Which of 8 crystals of space group P3m1 has an effective electron mass of 0.631 mₑ, within 0.020 mₑ? To answer this, PBE calculations are run in VASP 6.6.1 on one candidate after another.

For each candidate, the band gap is already known from earlier calculations. These values are listed below.

| candidate | band gap (eV) |
|---|---|
| CaZnCd2O4 | 0.6 |
| Tl9SbAs2S9 | 1.4 |
| Ga4As3P | 0.4 |
| Li3LaAsP | 0.6 |
| BeCd3Te2Se2 | 0.4 |
| NaAlGaAgO4 | 0.5 |
| LaSc2BiO6 | 1.8 |
| La3ScO6 | 3.4 |

For crystals of space group P3m1, it is known from earlier results that the band gap and the effective electron mass mostly rise together: those with a larger band gap tend to have a larger effective electron mass. This served as a guide in choosing.

As a starting point, NaAlGaAgO4 is calculated, giving an effective electron mass of 0.336 mₑ. The value falls short of the target, and the search therefore moves to a larger band gap. For CaZnCd2O4, with a band gap of 0.6 eV, the result is 0.191 mₑ. The calculation for CaZnCd2O4 departs from the expected trend and moves away from the target. This indicates that other factors besides the band gap play a part. The search continues with the remaining candidates. Since the result lies below the target, the next candidate should have a larger band gap. This is LaSc2BiO6, with 1.8 eV, and its calculation gives 0.625 mₑ. The result agrees with the target of 0.631 mₑ within the tolerance, and the search among the crystals ends here.